We seek a crystal among 9 crystals of three elements with a band gap of 0.6 eV, within 0.1 eV. The band gap is computed for one candidate at a time. The calculations use HSE06+D4 in the unnamed code. A separate relaxation with PBE gave the crystal structures. We already know the mean atomic mass of every candidate. The table lists these values.

```json
[
  {"candidate": "CaMg2N2", "structure": "P-3m1", "mean atomic mass (u)": 23.34},
  {"candidate": "ZnCdO2", "structure": "P3m1", "mean atomic mass (u)": 52.45},
  {"candidate": "GaIn2N3", "structure": "Cm", "mean atomic mass (u)": 56.90},
  {"candidate": "SrCaO2", "structure": "R-3m", "mean atomic mass (u)": 39.92},
  {"candidate": "SrAuAs", "structure": "P6_3/mmc", "mean atomic mass (u)": 119.84},
  {"candidate": "MgZn7O8", "structure": "Pm", "mean atomic mass (u)": 38.12},
  {"candidate": "MgZnSe2", "structure": "P3m1", "mean atomic mass (u)": 61.91},
  {"candidate": "ZnHg4S5", "structure": "R3m", "mean atomic mass (u)": 102.80},
  {"candidate": "InCu7O4", "structure": "C2/m", "mean atomic mass (u)": 51.97}
]
```

For crystals of three elements, mean atomic masses and band gaps mostly move in opposite directions in earlier results. So a higher mean atomic mass points to a smaller band gap. The choice follows this rule.

1. The first calculation is for SrAuAs. It yields 0.0 eV.
2. Too low. The next candidate needs a lower mean atomic mass. We take ZnHg4S5, at 102.80 u. The result is 0.6 eV.

This matches the target of 0.6 eV. The crystal sought is found after two runs.